**Finding the biaxial strain in the (0001) plane that gives MoS2 (P6_3/mmc) a chosen density**

For MoS2 (P6_3/mmc), a density of 4.944 g/cm³ is targeted, with a tolerance of 0.010 g/cm³. The biaxial strain in the (0001) plane is varied, and each setting is calculated with LDA in CP2K. Only the settings 0, +1.2, +2.4 and +3.6 % are accessible in the calculations.

The search begins at 0 %, which gives 5.234 g/cm³. The value obtained so far was too high. It is known that stretching a crystal usually lowers its density. The next run therefore used +2.4 %, on the side this points to. It gave 5.039 g/cm³.

A straight line through the last two runs reaches the target at about +3.6 %. The nearest available setting is +3.6 %, which gives 4.945 g/cm³. With this result, the target of 4.944 g/cm³ is met within the tolerance. The search is complete.